Crystals that contain silicon screened by minimum direct gap

Of 11 crystals that contain silicon, one with a minimum direct gap of 4.052 eV, within 0.200 eV, is sought. Each candidate is calculated in turn with PBE in Quantum ESPRESSO 7.5. Structural relaxation was done separately, with PBEsol. Each candidate, with its mean atomic mass, which is already known:

| candidate | structure | mean atomic mass (u) |
|---|---|---|
| Si3Sn | R3m | 51 |
| SiO2 | C222_1 | 20 |
| SiO2 | Ima2 | 20 |
| ZrSi2GeO8 | C2 | 29 |
| MgSiO3 | R32 | 20 |
| Si3Sn | P-4m2 | 51 |
| Y2WSiO8 | I-4 | 43 |
| HfSiO4 | I4_1/amd | 45 |
| MgSiO3 | R3c | 20 |
| Si9Ge | I-4m2 | 33 |
| HfSiN2O | Cc | 50 |

Among crystals that contain silicon, a higher mean atomic mass has mostly gone with a smaller minimum direct gap in earlier results. The choice of candidate follows this trend.

First candidate: HfSiO4, with a minimum direct gap of 5.988 eV. Since the last result is too high, the next candidate has a higher mean atomic mass: Si3Sn (R3m), at 51 u, giving 0.366 eV. A straight line through the last two results puts the target at a mean atomic mass of about 47 u. Nearest among those left: HfSiN2O (50 u), which gives 3.835 eV. No crystal found. The mean atomic mass sought lies between 45 u and 50 u, as follows from the results so far and the rule guiding the search. None of the remaining untried candidates has a mean atomic mass there. Closest value: 3.835 eV, for HfSiN2O.